The task is set for YZn (CsCl type). At which pressure does its volume per atom come to 20.92 Å³, within 0.03 Å³? Calculations with LDA in Quantum ESPRESSO are used to answer this. Runs are possible only at 0, 0.5, 1 and 2 GPa.

The search is started at 2 GPa. The result is 20.37 Å³.

The present value is too low. The side to search is set by a known relation: pressure lowers the volume per atom. Accordingly 1 GPa is used. It yields 20.62 Å³.

From a linear estimate, the target is expected near −0.20 GPa. So 0 GPa is used, as the closest setting. The result is 20.91 Å³.

This is within the tolerance, and the search ends.